# Volume per atom of AlAs (wurtzite) as a function of share of As replaced by P

Calculations with PBEsol in VASP are used to find the share of As replaced by P at which the volume per atom of AlAs (wurtzite) comes to 22.92 Å³, allowing a deviation of 0.10 Å³. It should be understood that results can be obtained solely at 0, 25, 50, 75 and 100 %.

A first calculation at 25 % yields 22.27 Å³. The value falls short of the target. One run alone does not indicate the direction of change, so a further run follows at 50 %, giving 21.65 Å³.

The preceding step led away from the target. At 0 %, on the other side, the value obtained is 22.91 Å³. This result agrees with the target of 22.92 Å³ within the tolerance, and the search ends after three runs.

The following table gives all runs in the order in which they were made.

| share replaced (%) | volume per atom (Å³) |
|---|---|
| 25 | 22.27 |
| 50 | 21.65 |
| 0 | 22.91 |